**Search over biaxial strain in the (001) plane for a chosen mean nearest-neighbour distance of LiNbO3 (Pna2_1)**

At what biaxial strain in the (001) plane does the mean nearest-neighbour distance of LiNbO3 (Pna2_1) come to 1.906 Å within 0.001 Å? I determined this with PBEsol calculations in VASP 6.6.1. The available runs cover -1.2, 0, +1.2 and +2.4 % and nothing in between.

The first run, at 0 %, gives 1.914 Å. With the value too high, I used what is known from physics: stretching a crystal usually moves its atoms apart. That pointed me to −1.2 %, and the run gave 1.906 Å. That is within the tolerance, so I ended the search here after two runs.